### ReCl6 (R-3): setting the maximum atomic spin moment by pressure

At which pressure does the maximum atomic spin moment of ReCl6 (R-3) reach 0.717 μB, within 0.005 μB? Calculations with PBEsol in CP2K 2026.2 answer this. Relaxation of the structures had been done with r2SCAN+rVV10 ahead of these runs. Runs are possible only at 0, 2, 4 and 6 GPa.

Starting at 0 GPa yields 0.816 μB. Too high: that was the outcome of the first run, made at the end of the available range. With the search now confined to one side, 2 GPa is tried next and gives 0.803 μB. That step went the right way but not far enough, so 4 GPa is next. It gives 0.769 μB. Following a straight line through the last two runs leads to about 7.1 GPa. At 6 GPa, nearest to that, the result is 0.714 μB. This falls within the tolerance, so the search for 0.717 μB ends with four runs.